Which of the crystals of space group Imm2 that contain tin has the wanted mean nearest-neighbour distance

I want to find which of 13 crystals of space group Imm2 that contain tin has a mean nearest-neighbour distance of 2.605 Å, within 0.040 Å. I calculate the mean nearest-neighbour distance one candidate at a time with PBEsol in the unnamed code. Below are the candidates with their known mean atomic mass.

| candidate | mean atomic mass (u) |
|---|---|
| Mg2Zn2SiSnO8 | 32 |
| SiSn3 | 96 |
| Si2GeSnO8 | 31 |
| Si5Ge7Sn2 | 63 |
| HfSiGeSnO8 | 44 |
| TiSiGeSnO8 | 33 |
| Hf2GeSnC2 | 95 |
| MgSn2Pb2Se5 | 107 |
| HgSnPb2Te4 | 156 |
| ZrSiGeSnO8 | 37 |
| Si5Ge3Sn2 | 60 |
| TiSi2SnC2 | 41 |
| SiGeSnPbO8 | 46 |

Among crystals of space group Imm2 that contain tin, a higher mean atomic mass has mostly gone with a larger mean nearest-neighbour distance in earlier results, so I let that guide which candidate to try.

The first run, on TiSi2SnC2, gives 2.048 Å. The result is too low. Next is Hf2GeSnC2, whose mean atomic mass is higher at 95 u, and it gives 2.245 Å. The value falls short, so the next candidate is HgSnPb2Te4, with the higher mean atomic mass of 156 u. I get 3.105 Å. Going by a straight line through the last two results, the target lies near a mean atomic mass of 121 u. The closest remaining candidate is MgSn2Pb2Se5, at 107 u, which gives 2.891 Å. Too high, so I move to a lower mean atomic mass and pick SiSn3 (96 u). The result is 2.604 Å. So this is the one, found after five runs.